A search for a given band gap among crystals that contain barium

Which of 9 crystals that contain barium has a band gap of 1.80 eV, within 0.20 eV? The band gap is calculated with HSE06@PBE in GPAW, one candidate at a time. Before these calculations, the structures had been relaxed with another method, PBE.

Each candidate's mean atomic mass is given below. It does not need to be calculated:

| candidate | structure | mean atomic mass (u) |
|---|---|---|
| BaTeCNCl | P2_1/m | 65.28 |
| BaAg2SnS4 | I222 | 75.00 |
| Ba2NaLiSb2 | P-62m | 91.35 |
| BaNa2MgP2O8 | P-3 | 28.40 |
| Ba2CaWO6 | I4/m | 59.46 |
| BaAg2SnSe4 | I222 | 98.46 |
| Ba2H3NO6 | P-62m | 32.31 |
| BaF2 | Pnma | 58.44 |
| Ba3Zn3AsPTeO14 | P3 | 46.33 |

Earlier results for crystals that contain barium show that those with a higher mean atomic mass mostly have a smaller band gap, and this guides the choice. First, Ba3Zn3AsPTeO14 is calculated, giving 4.41 eV. The result is too high, so the search moves to a higher mean atomic mass. For BaTeCNCl, with 65.28 u, the value is 3.53 eV. Too high. A higher mean atomic mass is needed, so BaAg2SnS4 (75.00 u) is next, giving 1.38 eV. The search ends here with no crystal found. The results and the guiding rule indicate that reaching the target of 1.80 eV would need a mean atomic mass between 65.28 u and 75.00 u. None of the remaining candidates has a mean atomic mass in that interval. Closest was BaAg2SnS4, at 1.38 eV.